Finding the strain along the line at right angles to a shortest lattice vector under uniaxial stress that gives In4TeSeS2 (single layer) the wanted minimum direct gap

At which strain along the line at right angles to a shortest lattice vector under uniaxial stress does the minimum direct gap of In4TeSeS2 (single layer) reach 1.750 eV, within 0.010 eV? We answered this with calculations using r2SCAN in VASP. The available runs are restricted to -2, -1, 0, +1 and +2 %, and intermediate settings were not computed.

The first run, at -1 %, gives 1.863 eV.

Since the value is too high and one run cannot tell which way to go, we checked 0 % as well and found 1.808 eV.

A linear estimate from the last two runs points to about +1.1 %. We used +1 %, as near to this as possible, and found 1.745 eV.

With this the target of 1.750 eV is met within the tolerance, and the search is complete.